The search covers 10 crystals of space group R3m that contain sulfur, and ends when a candidate with a density of states near the Fermi level of 0.15 states/eV per atom, within 0.02 states/eV per atom, is found. Each PBE calculation is done in GPAW.

Previously calculated values of the volume per atom are as follows for each candidate.

```
candidate  volume per atom (Å³)
Hg2TeS                    31.80
NaVS2                     18.41
InAuTeS                   29.55
Sb2CS                     20.95
GaCuS2                    19.68
GaAuSeS                   19.36
CrTlS2                    21.96
InAuSeS                   21.44
GaAuTeS                   26.98
ZnHgTeS                   28.03
```

Among crystals of space group R3m that contain sulfur, a larger volume per atom has mostly gone with a lower density of states near the Fermi level in earlier results. The search uses this to pick the next candidate. First, ZnHgTeS is calculated: 0.06 states/eV per atom. Too low, so GaAuTeS is chosen next for its smaller volume per atom of 26.98 Å³. Its result is 0.13 states/eV per atom. This crystal is therefore the one that was looked for, and no further candidates need checking.